## Which value of the thickness of a film with (110) faces gives Mo (bcc) the required density of states near the Fermi level

The task: find the thickness of a film with (110) faces at which Mo (bcc) has a density of states near the Fermi level of 0.691 states/eV per atom, give or take 0.010 states/eV per atom. Each trial is an r2SCAN+D3(BJ)-ATM calculation run in the unnamed plane-wave code. The available settings are limited to 6.6, 11.1, 15.5 and 19.9 Å.

Our first try is at 6.6 Å, and it comes out at 0.919 states/eV per atom.

We began at one end of the range and got a value above the target. The search can only continue in one direction now. Trying 11.1 Å gives 0.721 states/eV per atom.

The last step went the right way but not far enough, so we go further to 15.5 Å. This gives 0.684 states/eV per atom.

The result falls within the tolerance, so the search is finished after three runs.